Which of 12 crystals of space group R3m has a transverse speed of sound of 3.638 km/s, within 0.070 km/s? To find out, we calculate the transverse speed of sound of one candidate after another with PET-MAD-S 1.6 in UPET.

Known values of the mean atomic mass for the candidates are collected in this table.

```
candidate  mean atomic mass (u)
Si2GeSn2                  73.24
Al3Ga4N7                  32.71
Si7Ge3                    41.45
Al5As3P2                  42.16
Zn7Se3S4                  58.77
LiScNCl                   25.34
TaNb3WC5                  70.36
Al2SbAs                   62.66
VGaC2                     36.17
In5As4N                   88.78
VTlC2                     69.84
Sn4SeS7                   64.85
```

For crystals of space group R3m, previous results indicate that the transverse speed of sound is mostly lower where the mean atomic mass is higher. This trend is used to choose candidates. The search begins with LiScNCl. Its calculated transverse speed of sound is 3.880 km/s. To bring the value down, we go to a higher mean atomic mass. The candidate Al3Ga4N7, at 32.71 u, gives 4.911 km/s. The result for Al3Ga4N7 moved away from the target, against the rule of thumb. The mean atomic mass is evidently not all that counts, and the search continues. To bring the value down, we go to a higher mean atomic mass. The candidate Zn7Se3S4, at 58.77 u, gives 2.632 km/s. From a linear estimate through the last two results, the target lies near a mean atomic mass of 47.27 u. The closest remaining candidate is Al5As3P2, at 42.16 u, which gives 3.646 km/s. This is the crystal that was looked for, so the search ends here.